## Finding the pressure that gives TiSiC2 (P3m1) a chosen density

Using PBE in Quantum ESPRESSO, we look for the pressure at which the density of TiSiC2 (P3m1) equals 3.68 g/cm³ to within 0.01 g/cm³. Keep in mind that calculations can be run only at 0, 3, 6, 9 and 12 GPa, so the answer has to be one of these settings.

Our starting point is 0 GPa, which gives 3.52 g/cm³. The result so far is too low, and pressure raises the density. On that basis the search continues with 6 GPa, which returns 3.63 g/cm³. Following a straight line through the last two runs leads to roughly 8.7 GPa. The closest available setting, 9 GPa, yields 3.68 g/cm³. This is within the tolerance, so the search ends here.